## In search of the right pressure: the lattice parameter a of BaSrZr2O6 (P4/mmm)

Calculations with PET-OMat-S, performed in UPET, are used to locate the pressure at which BaSrZr2O6 (P4/mmm) has a lattice parameter a of 5.920 Å, within 0.004 Å. Calculations are available only at the following settings: 0, 1.5, 3, 4.5 and 6 GPa.

Starting at 0 GPa gives a value of 5.947 Å. It is well established that pressure usually shortens the lattice parameters. As the current result was too high, the setting 1.5 GPa was the sensible next choice, and it returned 5.927 Å. Direction correct, distance too short: the next run goes on to 3 GPa and gives 5.909 Å. The search ended without a match. The target of 5.920 Å falls between the results for the adjacent settings 1.5 GPa and 3 GPa, but both miss it by more than the tolerance allows. The nearest result came from 1.5 GPa, with 5.927 Å. Interpolating linearly between the two suggests the target would be reached at about 2.1 GPa.

The runs described above are gathered here in a single table, arranged in the order of their execution.

| pressure (GPa) | a (Å) |
|---|---|
| 0 | 5.947 |
| 1.5 | 5.927 |
| 3 | 5.909 |